This entry documents a search among 8 crystals that contain fluorine for a minimum direct gap of 7.18 eV (tolerance 0.20 eV), evaluating candidates individually with rev-vdW-DF2 in VASP. Structural relaxation was carried out separately, with PBEsol, before the properties were computed. The mean atomic mass of each candidate is already known and is listed below.

\begin{tabular}{lrr}
\hline
candidate & structure & mean atomic mass (u) \\
\hline
Ba2SrF6 & P-3m1 & 53 \\
BaCdF4 & R-3m & 54 \\
BaHgF4 & R-3m & 69 \\
BaZnF4 & R-3m & 46 \\
Cd3Br4F2 & I4/mmm & 77 \\
KYF4 & R-3m & 34 \\
BaMgF4 & R-3m & 40 \\
AlF3 & R-3c & 21 \\
\hline
\end{tabular}

In earlier results for crystals that contain fluorine, the minimum direct gap was mostly smaller when the mean atomic mass was higher. This tendency is used to select among the candidates.

BaHgF4 is taken first. Its minimum direct gap comes out as 2.42 eV.

This result is too low. A crystal with a lower mean atomic mass is therefore next. This is KYF4, with a mean atomic mass of 34 u. It gives 7.18 eV.

The result is close enough to 7.18 eV, so this is the crystal that was looked for. The search took two runs.